## Finding a crystal with a given effective hole mass among crystals of space group Pmmm that contain chlorine

We search 9 crystals of space group Pmmm that contain chlorine for one with an effective hole mass of 0.373 mₑ, within 0.050 mₑ, computing candidates one by one with PBE in GPAW 26.7.0. For each candidate, the minimum direct gap from earlier calculations is as follows.

| candidate | minimum direct gap (eV) |
|---|---|
| Cs2Sn2I3Cl3 | 0.3 |
| Cs2SnPbICl5 | 1.2 |
| CsSnI2Cl | 1.8 |
| NaZnHCl2 | 3.3 |
| CsPbI2Cl | 2.4 |
| Cs2Sn2Br3Cl3 | 0.6 |
| Rb2Sr2I3Cl3 | 3.7 |
| CsGeI2Cl | 2.0 |
| Cs2Pb2I3Cl3 | 1.3 |

Earlier results for crystals of space group Pmmm that contain chlorine show that those with a larger minimum direct gap mostly have a larger effective hole mass. This guides the choice of candidates.

1. For Cs2SnPbICl5, the first candidate, the result is 0.150 mₑ.
2. Too low. Moving to a larger minimum direct gap, we try CsSnI2Cl (1.8 eV) and get 0.392 mₑ.

Here the search ends, since this is the crystal that was looked for.